Here the aim is to adjust the strain along [001] under uniaxial stress until the uniaxial stress of Zn2SiGeN4 (Pc) comes within 0.7 GPa of -3.7 GPa. Each run is a calculation with PBEsol in VASP. Only the settings -2.4, -1.2, +1.2 and +2.4 % are available for the calculations.

A first calculation is made at +1.2 %. The result is 3.4 GPa. The value so far is too high. We know that more stretching needs more tensile stress, so the next setting to try is -2.4 %. It gives -6.8 GPa. The last two runs define a straight line, which crosses the target at approximately -1.3 %. At the nearest available setting, -1.2 %, we obtain -3.4 GPa. This lies within the tolerance, and we stop the search at this point.